### Picking a crystal by its band gap from among sheets that contain gallium

My aim was a crystal with a band gap of 1.789 eV, within 0.070 eV, chosen from 12 sheets that contain gallium. I calculated each candidate's band gap in turn with LDA in GPAW 26.7.0. Before choosing, it helps to look at the mean nearest-neighbour distance of the candidates, which earlier calculations have already supplied. The table below gathers them.

| candidate | form | mean nearest-neighbour distance (Å) |
|---|---|---|
| GaTe | 2 layers | 2.523 |
| GaBCO | single layer | 1.758 |
| GaSbTe2Se | single layer | 2.766 |
| GaTlSeS | single layer | 2.492 |
| GaInTeSe | 3 layers | 2.598 |
| Ga4TeSe2S | single layer | 2.416 |
| Ga8TeSe3S4 | single layer | 2.397 |
| Ga2GeSe4 | single layer | 2.531 |
| GaSnBiTe4 | single layer | 2.940 |
| GaSb | turned 180°, Sb over Ga | 2.740 |
| Ga2TeSe | single layer | 2.476 |
| GaSe | turned 180°, Se over Se | 2.428 |

For sheets that contain gallium, earlier results show a clear tendency: a larger mean nearest-neighbour distance mostly comes with a smaller band gap. I let this guide the choice.

The first candidate is GaSnBiTe4, and its band gap comes out as 0.000 eV. That is too low, so next comes a crystal with a smaller mean nearest-neighbour distance: Ga8TeSe3S4, with 2.397 Å. It gives 1.908 eV. A linear estimate points to a mean nearest-neighbour distance of roughly 2.431 Å. Among the remaining crystals, GaSe is closest at 2.428 Å, and its result is 1.759 eV. That meets the target of 1.789 eV, so this crystal is the one.